### Tuning the density of Ge6Te2Se3S (C2/m) by pressure

At which pressure the density of Ge6Te2Se3S (C2/m) reaches 6.15 g/cm³, within 0.02 g/cm³, is determined below by a series of r2SCAN calculations in GPAW 26.7.0. The available runs are restricted to the settings 0, 1.5, 3 and 4.5 GPa.

A first calculation at 0 GPa gives 5.73 g/cm³.
It is known that pressure raises the density. With the present value too low, the appropriate next setting is 3 GPa, and it gives 6.02 g/cm³.
A linear estimate from the last two runs places the target near 4.3 GPa. The closest setting available, 4.5 GPa, yields 6.14 g/cm³.
The value is within the tolerance of the target, so the search stops here, after three runs in total.